The search covers 10 crystals of space group R-3m. The goal is a minimum direct gap within 0.1 eV of 3.8 eV, computed with mBJ in VASP 6.6.1 for one candidate after another. The geometries come from a prior relaxation with PBEsol.

The table lists the known mean atomic mass of every candidate.

\begin{tabular}{lr}
\hline
candidate & mean atomic mass (u) \\
\hline
KYS2 & 48.0 \\
Mg2SeS & 39.9 \\
NaBiS2 & 74.0 \\
CaMgO2 & 24.1 \\
Mg3ZnO4 & 25.3 \\
Hf5SiN8 & 73.8 \\
HfGe5N8 & 46.7 \\
YSc2In2N5 & 47.8 \\
Si5GeN8 & 23.2 \\
Zn2Al3InO8 & 32.5 \\
\hline
\end{tabular}

In earlier results on crystals of space group R-3m, the minimum direct gap was mostly smaller for those with a higher mean atomic mass. This trend guides the choice. Mg3ZnO4 is calculated first and gives 5.2 eV. The last result is above the target, so Mg2SeS follows, whose mean atomic mass of 39.9 u is higher. It yields 3.8 eV. This is the crystal the search was looking for. It took two runs.